Among 10 crystals of space group P-42m, one with a transverse speed of sound of 1.50 km/s to within 0.06 km/s was sought. Candidates were calculated one at a time with PET-MAD-S 1.6 in UPET. The mean nearest-neighbour distance of each candidate, known from earlier calculations, is listed in the following table.

| candidate | mean nearest-neighbour distance (Å) |
|---|---|
| Ga4Sb2AsP | 2.48 |
| Tl5CuSe8 | 2.59 |
| B4Sb2AsP | 2.09 |
| MgZn2CdS4 | 2.38 |
| In4AsPN2 | 2.31 |
| Al4Sb2AsP | 2.50 |
| AlGaB2As4 | 2.22 |
| MgZn2CdSe2S2 | 2.43 |
| Y2TiAlN4 | 2.04 |
| Al2GaBAs4 | 2.27 |

Among crystals of space group P-42m, a larger mean nearest-neighbour distance has mostly gone with a lower transverse speed of sound in earlier results, and the choice of candidates follows this trend. Calculation starts with B4Sb2AsP, which gives 4.43 km/s. As the value is above the target, Tl5CuSe8 is chosen next for its larger mean nearest-neighbour distance of 2.59 Å, and it gives 1.46 km/s. This crystal is therefore the one sought, and the search ends here.